# Finding the share of Ag replaced by Ni at which AlAg (R-3m) reaches a target lattice parameter a

The task is to find the share of Ag replaced by Ni at which AlAg (R-3m) has a lattice parameter a of 2.761 Å, to within 0.010 Å. Calculations with PBE, performed in the unnamed plane-wave code, provide the answer. The setup permits calculations at 0, 25, 50, 75 and 100 %, and no other values can be chosen.

At 100 %, the calculation yields 2.728 Å. An extreme setting was tried first. Its result falls short of the target, which leaves settings on one side only. Next: 75 %, with 2.784 Å. No available setting meets the tolerance. The target of 2.761 Å falls between the results for the neighbouring settings 75 % and 100 %, and the closest result is that of 75 %, namely 2.784 Å. Linear interpolation between the two places the target at about 85 %.